Which of 10 crystals with the zinc-blende structure has a density of 7.451 g/cm³ within 0.200 g/cm³ is determined by BLYP+D4 calculations in VASP 6.6.1, one candidate at a time. Each candidate's mean atomic mass is already available, as listed below.

```
candidate	mean atomic mass (u)
HgSe	139.78
CaSe	59.52
HgTe	164.09
CuI	95.22
GaP	50.35
HgS	116.33
BAs	42.87
BeTe	68.31
BP	20.89
CdTe	120.00
```

The choice is guided by earlier results for crystals with the zinc-blende structure: where the mean atomic mass is higher, the density is mostly higher as well. The first candidate is CuI, with a density of 5.796 g/cm³. To raise the result, HgSe is chosen for its higher mean atomic mass of 139.78 u. It gives 7.603 g/cm³. This is within tolerance of the target, 7.451 g/cm³, so this crystal is the one sought. The search took two runs.